Finding the biaxial strain in its plane that gives ZrHfSn2Se8 (single layer) a chosen work function

This part searches for a value of the biaxial strain in its plane that brings the work function of ZrHfSn2Se8 (single layer) to 5.922 eV. Results within 0.020 eV count as a match. The method is PBEsol, and the program is Quantum ESPRESSO 7.5. The set of possible settings is -1.5, 0, +1.5 and +3 %, and no others can be run.

The first calculation is at 0 %. The result is 5.819 eV.
The result is below the target. With only one run, the direction is not yet known. A second run at +1.5 % gives 5.921 eV.
The target of 5.922 eV is met within the tolerance. The search took two runs.